I search for the share of Ga replaced by In at which the band gap of GaS (R-3m) comes to 0.60 eV, accepting a deviation of 0.04 eV. Each run is a rev-vdW-DF2 calculation in VASP. For the calculations, I am limited to 0, 25, 50, 75 and 100 %.

My first calculation is at 75 %, and the result is 0.67 eV. The value is above the target. To learn which direction lowers it, I run a second point at 50 % and get 0.93 eV.

Since the last step went the wrong way, I reverse and calculate at 100 %. The result is 0.58 eV. I am now within the tolerance of the target and stop after three runs.